This search looks for a crystal with a surface energy of 0.621 J/m², within 0.060 J/m², among 11 films with (10-10) faces. Each candidate is calculated separately with SevenNet-0 as implemented in SevenNet. The table below lists the mean nearest-neighbour distance of each candidate, taken from earlier calculations.

| candidate | crystal structure | film | mean nearest-neighbour distance (Å) |
|---|---|---|---|
| CuSn(10-10) | NiAs type | 7.3 Å | 2.5656 |
| PtPb(10-10) | NiAs type | 7.5 Å | 2.8204 |
| Zr2HfN3(10-10) | P-3m1 | 11.1 Å | 2.1884 |
| SiPb(10-10) | wurtzite | 3.8 Å | 2.7151 |
| ZrTaC2(10-10) | R-3m | 3.7 Å | 2.1639 |
| TaN(10-10) | NiAs type | 12.5 Å | 2.1925 |
| ZnGaAu(10-10) | P-62m | 6.3 Å | 2.6621 |
| AlCo(10-10) | R-3m | 6.3 Å | 2.4063 |
| NiCu(10-10) | R-3m | 4.4 Å | 2.3933 |
| TaNbC2(10-10) | P-3m1 | 13.5 Å | 2.2303 |
| Mg3N2(10-10) | P6_3/mmc | 9.0 Å | 2.0679 |

Within films with (10-10) faces, earlier results associate a larger mean nearest-neighbour distance mostly with a lower surface energy, which guides the choice.

TaN(10-10) is calculated first. Its surface energy is 1.428 J/m².

Since the value exceeds the target, the search moves to a larger mean nearest-neighbour distance and takes AlCo(10-10) (2.4063 Å). Its result is 1.698 J/m².

For AlCo(10-10), the result departs from the target instead of approaching it. This indicates that the mean nearest-neighbour distance does not account for everything. The search continues nonetheless. With the value too high, the next choice is PtPb(10-10), whose mean nearest-neighbour distance of 2.8204 Å is larger. The calculation gives 0.486 J/m².

From the last two results, a linear estimate locates the target at a mean nearest-neighbour distance of about 2.7743 Å. SiPb(10-10), at 2.7151 Å, is the closest candidate left and gives 0.408 J/m².

Contrary to expectation from the mean nearest-neighbour distance, the result for SiPb(10-10) is further from the target. The search proceeds with the remaining candidates. As the result lies below the target, ZnGaAu(10-10) is chosen next for its smaller mean nearest-neighbour distance of 2.6621 Å. It yields 0.609 J/m².

This meets the target within the tolerance, and the crystal sought is thus identified.